## Searching crystals of four elements for a given effective electron mass

Which of these 10 crystals of four elements has an effective electron mass of 0.383 mₑ, within 0.040 mₑ? We'll check them one by one, using revTPSS in VASP 6.6.1. Each candidate has a known band gap from earlier calculations. They are listed below.

\begin{tabular}{lrr}
\hline
candidate & structure & band gap (eV) \\
\hline
Li2TaAsO6 & R-3 & 2.86 \\
Rb2CdSe2O6 & R-3m & 3.96 \\
Hf2SiSnO8 & I-4m2 & 3.44 \\
BaHfAl2O6 & I-42m & 3.38 \\
Nb4Co4Si3Ge & P-43m & 0.92 \\
Mg2ZrTiO6 & P4/mmm & 0.64 \\
Y3AlInN5 & R3m & 0.98 \\
BaSn2PbO6 & I4mm & 1.22 \\
Na2TaNbO6 & Fm-3m & 1.98 \\
LaScAl2O6 & I-42m & 3.05 \\
\hline
\end{tabular}

We look at earlier results for crystals of four elements. Those with a larger band gap mostly show a larger effective electron mass. So we choose with that in mind. We start with BaHfAl2O6. Its effective electron mass comes out at 1.653 mₑ. Too high. So next we want a smaller band gap. That's Mg2ZrTiO6, at 0.64 eV. It gives 0.268 mₑ. A linear estimate from the last two results says: band gap near 0.87 eV. The nearest candidate left is Nb4Co4Si3Ge, with 0.92 eV. Result: 0.226 mₑ. The result for Nb4Co4Si3Ge moved away from the target. That goes against the rule of thumb. So the band gap isn't all that counts. We keep going. Since the value is below the target, a candidate with a larger band gap is chosen: BaSn2PbO6, at 1.22 eV. Its result is 0.218 mₑ. With BaSn2PbO6 we drifted away from the target. So there's more to it than the band gap. Let's continue. To raise the result, a crystal with a larger band gap is chosen, namely Na2TaNbO6 at 1.98 eV, and it yields 0.400 mₑ. So the answer is Na2TaNbO6, with 0.400 mₑ. We needed five runs to get there.